The goal is to find, among 10 crystals of space group Cm, one with a band gap of 2.34 eV ± 0.09 eV. Each candidate is calculated with optB88-vdW in VASP. The geometries used here were relaxed with r2SCAN in a separate step.

The candidates and their known mean atomic masses are listed here.

| candidate | mean atomic mass (u) |
|---|---|
| W2GeSn3 | 133 |
| Si3Ge4Sn3 | 73 |
| Al2GaInO6 | 33 |
| NbIn2SbO8 | 48 |
| Sc2AlGaSe6 | 66 |
| Sc2AlGaO6 | 28 |
| Al3InN4 | 31 |
| Sc2AlGaS6 | 38 |
| Ga4GeSb2Te | 90 |
| AlIn2AsP2 | 66 |

The choice of candidate follows a trend seen in earlier results for crystals of space group Cm: a higher mean atomic mass mostly comes with a smaller band gap.

First, Al2GaInO6 is calculated, giving a band gap of 2.24 eV. The result is below the target. We move to a lower mean atomic mass and try Al3InN4 (31 u), which gives 2.35 eV. After two runs, Al3InN4 reaches 2.35 eV and so matches 2.34 eV.